The aim is the strain along [001] under uniaxial stress at which Na2SeO4 (Fddd) has a mean nearest-neighbour distance of 1.892 Å (tolerance 0.001 Å). Runs were done with PBE in GPAW 26.7.0. The setting can only take the values 0, +0.8, +1.6 and +2.4 %.

Starting at 0 % gives 1.873 Å. Current result: too low. Stretching a crystal usually moves its atoms apart, so the correction points one way, and +0.8 % is the next run. It gives 1.879 Å. From a linear estimate the target lies at about +2.53 %, so next is +2.4 %, the closest available. It gives 1.892 Å. The target was 1.892 Å, and this result is within the tolerance, which ends the search.